# Finding the strain along [1-100] under uniaxial stress at which ZnCdTeSe (R3m) reaches a given volume per atom

The task is to determine at which strain along [1-100] under uniaxial stress the volume per atom of ZnCdTeSe (R3m) comes to 28.11 Å³ within 0.01 Å³. Each run is a PBEsol calculation in VASP 6.6.1. We are restricted to the settings 0, +0.5, +1 and +1.5 %, and no other runs can be performed.

We begin at 0 % and obtain 28.05 Å³.

So far the value is too low. Since stretching a crystal usually gives it more volume, the next setting should lie on the side that corrects this, and we therefore try +1 %, which gives 28.16 Å³.

A linear estimate from the last two points puts the target at roughly +0.55 %, so the next run is at +0.5 %, the nearest setting we can use. It yields 28.11 Å³.

That is close enough to 28.11 Å³ to meet the tolerance, and the search is therefore finished.